Problem: find the biaxial strain in the (001) plane at which the density of ZnSe (P4/nmm) reaches 5.636 g/cm³ within 0.009 g/cm³. The density is calculated with PBE+D3(BJ) in VASP. Only the settings -3, -1.5, 0, +1.5 and +3 % can be computed.

The search begins at +1.5 %, where the value obtained is 5.538 g/cm³.
Present result: too low. Relevant relation: stretching a crystal usually lowers its density. Next setting: 0 %. Result at 0 %: 5.567 g/cm³.
A straight line through the two most recent runs puts the target at roughly -3.6 %. The next run uses -3 %, the closest possible setting, and yields 5.652 g/cm³.
The target lies between the results at -3 % and 0 %, so the next run is at -1.5 %, between the two. It gives 5.609 g/cm³.
The search ends without a setting within the tolerance. The neighbouring settings -3 % and -1.5 % give results on either side of 5.636 g/cm³. The nearest result is that of -3 %, 5.652 g/cm³. A straight line between the two results gives the target at approximately -2.4 %.